The workflow calculates the lattice parameter a of 10 crystals with the cubic perovskite structure, one at a time. It stops when a result lies within 0.09 Å of 3.93 Å. The calculations use PBEsol in VASP.

The search uses the known mean atomic mass of each candidate, given below.

```
candidate  mean atomic mass (u)
NdVO3                     48.64
KVF3                      29.41
CsPbI3                   144.16
NaGeI3                    95.26
YGaO3                     41.33
RbCuF3                    41.20
CsGeI3                   117.25
LuYO3                     62.37
CsSnI3                   126.46
YFeO3                     38.55
```

For crystals with the cubic perovskite structure, earlier results show a trend. Where the mean atomic mass is higher, the lattice parameter a is mostly larger. The choice of candidates follows this trend.

The first calculation is for YGaO3. The lattice parameter a is 3.79 Å. Since the value is too low, the next crystal needs a higher mean atomic mass. NdVO3 has a mean atomic mass of 48.64 u. Its calculated value is 3.80 Å. Fitting a straight line to the last two results gives a mean atomic mass of about 143.67 u. Of the candidates left, CsPbI3 is closest, with 144.16 u. It yields 6.26 Å. From the two latest results, a linear estimate puts the target at a mean atomic mass of 53.69 u. The next candidate is LuYO3, whose mean atomic mass is 62.37 u. The calculation gives 4.16 Å. The interval for the wanted mean atomic mass is now bounded by 48.64 u and 62.37 u. This interval follows from the results so far and the search rule. No untried candidate lies inside it, so the search ends here. In total, four runs were made. The nearest value came from NdVO3, at 3.80 Å.